Using UPET 0.3.1 with PET-OMat-S, we search for the biaxial strain in the (001) plane giving W (bcc) a volume per atom of 15.40 Å³, within 0.04 Å³. Only the settings -4.5, -3, -1.5 and 0 % are available for runs.

We start at 0 % and obtain 16.17 Å³.

The value so far is too high. Since stretching a crystal usually gives it more volume, the next run uses -1.5 %, which gives 15.88 Å³.

Next, a linear estimate: about -4.0 %. The nearest available setting is -4.5 %, and it gives 15.41 Å³.

The target of 15.40 Å³ is thus met within the tolerance after three runs.